The task is to find the biaxial strain in the (0001) plane for which the density of Ge2Bi2Te5 (P-3m1) equals 7.45 g/cm³, allowing 0.01 g/cm³. Runs are done with LDA in CP2K. Possible settings for the runs: -2.4, -1.6, -0.8 and 0 % only.

First run at −0.8 %: 7.51 g/cm³. The result is too high, and stretching a crystal usually lowers its density. Moved to 0 % accordingly, which gives 7.45 g/cm³. Inside the tolerance, so search finished. Total: two runs.